For CaSe (rock salt), the question is what strain along [110] under uniaxial stress gives a volume per atom of 26.414 Å³, within 0.020 Å³. Runs at different settings were calculated in VASP with PBE. Calculations can only be carried out at the following settings: -0.75, 0, +0.75 and +1.5 %.

At 0 %, the first calculation gives 26.523 Å³. The current result is too high. From physics it is known that stretching a crystal usually gives it more volume. Following this, the next run used −0.75 % and gave 26.422 Å³. With this value inside the tolerance, the search is finished.